We had 11 selenium-doped crystals and wanted one with a change in volume per atom of 2.495 %, give or take 0.090 %. Each candidate took its own r2SCAN calculation in GPAW, one after the other. Earlier calculations had already given us the distance to the site's neighbours of all the candidates. They are listed here.

```json
[
  {"candidate": "ZrSO", "crystal structure": "P4/nmm", "defect": "Se-doped, cell of 24 atoms", "mean distance to neighbours (Å)": 2.94},
  {"candidate": "HfB2", "crystal structure": "P6/mmm", "defect": "Se-doped, cell of 24 atoms", "mean distance to neighbours (Å)": 2.08},
  {"candidate": "AlAgAs2P2", "crystal structure": "C2", "defect": "Se-doped, cell of 24 atoms", "mean distance to neighbours (Å)": 2.69},
  {"candidate": "AlP", "crystal structure": "wurtzite", "defect": "Se-doped, cell of 36 atoms", "mean distance to neighbours (Å)": 2.52},
  {"candidate": "Li3P", "crystal structure": "P6_3/mmc", "defect": "Se-doped, cell of 24 atoms", "mean distance to neighbours (Å)": 2.73},
  {"candidate": "BaAgAs", "crystal structure": "P6_3/mmc", "defect": "Se-doped, cell of 24 atoms", "mean distance to neighbours (Å)": 2.83},
  {"candidate": "AlIn2Sb2As", "crystal structure": "P3m1", "defect": "Se-doped, cell of 24 atoms", "mean distance to neighbours (Å)": 2.71},
  {"candidate": "CdGeP2", "crystal structure": "I-42d", "defect": "Se-doped, cell of 32 atoms", "mean distance to neighbours (Å)": 2.52},
  {"candidate": "SiC", "crystal structure": "wurtzite", "defect": "Se-doped, cell of 36 atoms", "mean distance to neighbours (Å)": 2.12},
  {"candidate": "Si", "crystal structure": "P6_3/mmc", "defect": "Se-doped, cell of 36 atoms", "mean distance to neighbours (Å)": 2.53},
  {"candidate": "Si3N4", "crystal structure": "P6_3/m", "defect": "Se-doped, cell of 28 atoms", "mean distance to neighbours (Å)": 1.96}
]
```

Earlier results for selenium-doped crystals showed that those with a larger distance to the site's neighbours mostly had a smaller change in volume per atom. We used that to guide the choice.

We started with Se-doped HfB2, which gave 5.189 %. The value was too high. Next came Se-doped AlAgAs2P2, a crystal with a larger distance to the site's neighbours (2.69 Å), and it gave 0.277 %. With the result below the target, we chose Se-doped SiC, which had a smaller distance to the site's neighbours at 2.12 Å, and got 2.553 %. This was the crystal we wanted, so we stopped there.